### Finding the share of Se replaced by S that gives Cu2HgSnSe4 (I-42m) the wanted volume per atom

At which share of Se replaced by S does Cu2HgSnSe4 (I-42m) have a volume per atom of 23.7 Å³? We accept a deviation of 0.2 Å³. The calculations use MACE-MPA-0 in MACE 0.3.16. The available settings are 0, 25, 50, 75 and 100 %. No other values can be used.

The first run is at 75 %. It gives 22.8 Å³. The value is too low. We do not yet know the direction. A second run at 25 % gives 24.6 Å³. From the last two runs, a straight line points to about 50 %. We use 50 %, the nearest available setting. The result is 23.7 Å³. That meets the target of 23.7 Å³. No more runs are needed.